The aim is to find which of 10 crystals of space group P2/m that contain nickel has a Debye temperature of 395.7 K, within 8.0 K. The Debye temperature is calculated with PET-OMat-S in UPET, one candidate at a time. Earlier calculations provide the mean nearest-neighbour distance for every candidate. These values are collected in the following table.

```json
[
  {"candidate": "Fe5Co2Ni3", "mean nearest-neighbour distance (Å)": 2.503},
  {"candidate": "In2NiAu", "mean nearest-neighbour distance (Å)": 2.699},
  {"candidate": "Co4NiCu2Ru", "mean nearest-neighbour distance (Å)": 2.517},
  {"candidate": "Co2NiRuSi8", "mean nearest-neighbour distance (Å)": 2.337},
  {"candidate": "Co2NiAuSn4", "mean nearest-neighbour distance (Å)": 2.593},
  {"candidate": "Co4NiCu2Ir", "mean nearest-neighbour distance (Å)": 2.517},
  {"candidate": "Ni3Cu3Ir2", "mean nearest-neighbour distance (Å)": 2.522},
  {"candidate": "FeNi2Pt3", "mean nearest-neighbour distance (Å)": 2.623},
  {"candidate": "Fe3Co3Ni2", "mean nearest-neighbour distance (Å)": 2.491},
  {"candidate": "Ni4Hg3Sn3", "mean nearest-neighbour distance (Å)": 2.644}
]
```

Among crystals of space group P2/m that contain nickel, a larger mean nearest-neighbour distance has mostly gone together with a lower Debye temperature in earlier results, and the search uses this as a guide. The first calculation, for Ni3Cu3Ir2, yields a Debye temperature of 384.4 K. The result lies below the target, so the next choice is Fe5Co2Ni3, with a smaller mean nearest-neighbour distance of 2.503 Å. This gives 394.0 K. That value is close enough to the target of 395.7 K, so this crystal is the one sought.